## Crystals of space group R-3m: which one has the wanted band gap

Among 10 crystals of space group R-3m, one with a band gap of 3.1 eV is sought, within 0.1 eV. The candidates are calculated one by one with HSE06@PBE in GPAW. The structures used here come from an earlier relaxation with PBEsol.

For every candidate, the mean atomic mass is already available. The list follows.

| candidate | mean atomic mass (u) |
|---|---|
| CsYS2 | 71 |
| Rb3Au3Sb2 | 136 |
| BaMgS2 | 56 |
| Ba2SO | 81 |
| YSb5O12 | 49 |
| TlPF6 | 44 |
| SrSnF4 | 47 |
| Cs2CdTe2O6 | 66 |
| CdGeN2 | 53 |
| Pb2TeSe | 155 |

For crystals of space group R-3m, earlier data link mean atomic mass and band gap in opposite directions. A higher mean atomic mass mostly comes with a smaller band gap. The search follows this link.

1. The first candidate is YSb5O12. Its band gap comes out as 4.5 eV.
2. The last result is too high. A higher mean atomic mass should help, so Ba2SO (81 u) is calculated. It gives 3.0 eV.

The result is within the tolerance of the target. This crystal is the answer, found after two runs.